The aim is to find, among 15 crystals of space group Imm2, one whose band gap equals 4.366 eV within 0.090 eV. Candidates are calculated one at a time with revTPSS, using VASP 6.6.1.

The volume per atom of each candidate is known from earlier calculations and is listed below.

```
candidate   volume per atom (Å³)
Zn2Hg2PbS5                24.391
Zr2SiGeO8                 10.898
Zn3TeSeS                  22.921
VW3Si4Ge4                 13.886
VMo3Si4Ge4                13.921
SiGeSn2O8                 10.563
Hg3TeSeS                  30.602
Cd3TeSeS                  29.823
YAlGaN3                   11.033
Al3B2As3P2                18.124
LaLuAl2O6                 10.300
GaIn2SbAs2                28.566
Zn2Hg2SnS5                23.506
Zn2CdHg2S5                23.298
Ti3VSi4Ge4                14.439
```

Earlier results for crystals of space group Imm2 link a larger volume per atom to a smaller band gap in most cases, and the candidates are chosen accordingly.

As the first candidate, Hg3TeSeS has a band gap of 0.000 eV.

To raise the result, we select LaLuAl2O6, with a smaller volume per atom of 10.300 Å³. Its value is 4.357 eV.

This matches the target of 4.366 eV, so the search ends with this crystal.